Finding the strain along [100] under uniaxial stress at which NiCuAg4Sn2 (Pm) reaches a target mean nearest-neighbour distance

Which strain along [100] under uniaxial stress gives NiCuAg4Sn2 (Pm) a mean nearest-neighbour distance of 2.701 Å, allowing 0.001 Å? The answer comes from calculations with PBEsol, run in VASP 6.6.1. Runs can only be done at -1, -0.5, 0, +0.5 and +1 %. Nothing in between is available.

The search begins at -0.5 %, with a result of 2.710 Å. The value is above the target. To find the direction, a second run is made at +0.5 %, giving 2.701 Å. This lies within the tolerance, and the search ends.